The search looked for a lattice parameter a of 5.0950 Å, within 0.0400 Å, among 9 crystals of space group P6_322 that contain oxygen. Each candidate was calculated in turn in VASP at the PBEsol level. For all candidates, the mean atomic mass was known beforehand:

```
candidate  mean atomic mass (u)
Hf3O                     137.87
SiO2                      20.03
BaFe2O4                   44.72
Zr3O                      72.42
Ni3O                      48.02
GeO2                      34.88
LiTaO3                    47.18
CO2                       14.67
SnO2                      50.24
```

Earlier results for crystals of space group P6_322 that contain oxygen showed that those with a higher mean atomic mass mostly had a larger lattice parameter a, and this guided the choice of candidates.

1. Hf3O was calculated first. Its lattice parameter a was 5.5099 Å.
2. A candidate with a lower mean atomic mass was needed because the result was too high. Zr3O, with 72.42 u, gave 5.5865 Å.
3. Contrary to the rule of thumb, Zr3O gave a value further from the target. The mean atomic mass alone did not decide the outcome. To bring the value down, GeO2 was calculated next, its mean atomic mass being 34.88 u and thus lower. The result was 5.1430 Å.
4. Drawing a straight line through the previous two results pointed to a mean atomic mass of about 30.82 u. Among those left, SiO2 (20.03 u) was closest. Its result was 5.0772 Å.

With this result the crystal sought was found, and no further candidates were calculated.